This study searches for the biaxial strain in the (001) plane that brings the mean nearest-neighbour distance of Si3Ge4Sn (Pmm2) to 2.4373 Å, to within 0.0020 Å, using PET-OMat-S calculations in UPET. Only the settings -4.5, -3, -1.5 and 0 % were available for the runs.

Starting from 0 %, the first result is 2.4514 Å.

At this point the result is too high. It is known that stretching a crystal usually moves its atoms apart. This points the search toward -1.5 %, where the value is 2.4373 Å. The result lies within the tolerance, and the search is complete after two runs.